Using PBEsol in the unnamed plane-wave code, we calculate the formation energy of 13 crystals with the spinel structure in sequence until one reaches -0.52 eV/atom within 0.05 eV/atom.

Previous calculations provide the following values of mean nearest-neighbour distance for the candidates:

| candidate | mean nearest-neighbour distance (Å) |
|---|---|
| In2HgS4 | 2.5611 |
| Cr2CuO4 | 1.9594 |
| ZnNi2O4 | 1.9374 |
| MnCr2O4 | 1.9875 |
| TiFe2O4 | 1.9086 |
| Co2NiS4 | 2.1589 |
| In2CdO4 | 2.1878 |
| CdNi2O4 | 1.9748 |
| Cr2CdO4 | 2.0143 |
| MgCr2Se4 | 2.5208 |
| Mg2TiO4 | 1.9068 |
| Cr2CoO4 | 1.9485 |
| Cr2CdSe4 | 2.5269 |

Guided by earlier results for crystals with the spinel structure, in which the formation energy is mostly higher where the mean nearest-neighbour distance is larger, the search proceeds accordingly.

The first candidate is ZnNi2O4, with a formation energy of -1.03 eV/atom. Since the value lies below the target, we choose Co2NiS4, a crystal with a larger mean nearest-neighbour distance (2.1589 Å). It returns -0.60 eV/atom. From a straight line through the latest two points, the target corresponds to a mean nearest-neighbour distance of about 2.2001 Å. We calculate In2CdO4 (2.1878 Å), the closest match, and obtain -1.50 eV/atom. Contrary to the expected trend, In2CdO4 moves the result away from the target. The mean nearest-neighbour distance is clearly not the whole story. To raise the result, the search moves to a larger mean nearest-neighbour distance with Cr2CdSe4 (2.5269 Å), which gives -0.50 eV/atom. The target is reached by Cr2CdSe4 at -0.50 eV/atom, after four runs.